I search 11 crystals of three elements for a transverse speed of sound of 2.648 km/s ± 0.080 km/s, calculating one candidate after another with PET-OMat-S in UPET 0.3.1. The table shows the mean atomic mass, which is known for all candidates.

| candidate | structure | mean atomic mass (u) |
|---|---|---|
| Cr4AlGa | P4/nmm | 50.78 |
| Zr2WN3 | P-3m1 | 68.05 |
| NiAs2O6 | P-31m | 33.84 |
| MoP2O8 | Pnnm | 25.99 |
| Ga2CS | P3m1 | 45.88 |
| CaAuSb | P6_3mc | 119.60 |
| LaCu2Pt3 | Cmmm | 141.87 |
| SrVAs2 | P2_1/c | 72.10 |
| Ge4SeS3 | Cmmm | 58.21 |
| HfAlCu | half-Heusler | 89.67 |
| InCu2Sb | P-6m2 | 90.92 |

For crystals of three elements, earlier results show mean atomic mass and transverse speed of sound mostly moving in opposite directions: a higher mean atomic mass usually means a lower transverse speed of sound. I pick candidates accordingly. Starting with Cr4AlGa, I obtain 3.693 km/s. That is too high, so I turn to a crystal with a higher mean atomic mass: InCu2Sb, at 90.92 u. It gives 1.959 km/s. Fitting a straight line to the last two results gives a mean atomic mass of about 74.97 u. The nearest candidate left is SrVAs2, at 72.10 u, which gives 1.421 km/s. The result of SrVAs2 moved away from the target, against the rule of thumb, so the mean atomic mass is not all that counts. Since the value falls short, I move to a lower mean atomic mass and choose Ge4SeS3 (58.21 u). The result is 2.714 km/s. This is the crystal I was looking for, so the search ends here.